**Selection of films that contain indium by electron affinity**

For 8 films that contain indium, the electron affinity is calculated successively with PBEsol+D3(BJ) in SIESTA 5.4.2 until one is found with a value of 3.985 eV, within 0.030 eV.

For each candidate the mean nearest-neighbour distance is known from prior calculations, as set out below.

```
candidate,crystal structure,film,mean nearest-neighbour distance (Å)
In3SbP2(010),Imm2,12.9 Å,2.585
In2S3(11-20),R-3c,13.1 Å,2.532
AlIn2Sb3(100),I-4m2,9.2 Å,2.741
AlInP2(11-20),R3m,8.1 Å,2.395
InSb(110),–,"9 Å, Sb at the surface",2.817
In2O3(0001),R-3c,4.8 Å,2.049
In2PBr(100),Pmn2_1,8.3 Å,2.613
In2SbP(110),–,"9 Å, P at the surface",2.644
```

In films that contain indium, a larger mean nearest-neighbour distance has usually been associated with a smaller electron affinity. This observation, limited to films that contain indium, guides the order in which candidates are examined.

The initial candidate, In2S3(11-20), gives a value of 5.676 eV. Because this value is above the target, the next calculation concerns InSb(110), whose mean nearest-neighbour distance is larger, at 2.817 Å. It returns 3.689 eV. A straight line through the last two results places the target at a mean nearest-neighbour distance of about 2.775 Å. Among the remaining candidates, AlIn2Sb3(100) comes nearest, with 2.741 Å, and gives 3.818 eV. According to a straight line through the two most recent results, the target corresponds to a mean nearest-neighbour distance of about 2.643 Å. The candidate closest to this value is In2SbP(110), with 2.644 Å, and it produces 4.216 eV. The search ended without a match. The results obtained and the rule that guided the search indicate that the sought crystal would have a mean nearest-neighbour distance between 2.644 Å and 2.741 Å, yet none of the remaining candidates falls within that range. The closest result was that of AlIn2Sb3(100), at 3.818 eV.